### Finding the biaxial strain in the (0001) plane at which InN (wurtzite) attains a chosen density

The aim here is to find at which biaxial strain in the (0001) plane the density of InN (wurtzite) comes to 6.950 g/cm³, within 0.020 g/cm³. I answer this with PBEsol calculations in Quantum ESPRESSO. Calculations can be carried out only at the following settings: -1.5, 0, +1.5 and +3 %.

The initial calculation at +3 % resulted in 6.716 g/cm³. It is known that stretching a crystal usually lowers its density. As my value so far was too low, I moved to +1.5 %, where the calculation gave 6.827 g/cm³. A straight line through the last two runs reaches the target at about −0.2 %. The nearest available setting is 0 %, which gave 6.947 g/cm³. The result agrees with the target within the tolerance, and the search was complete after three runs.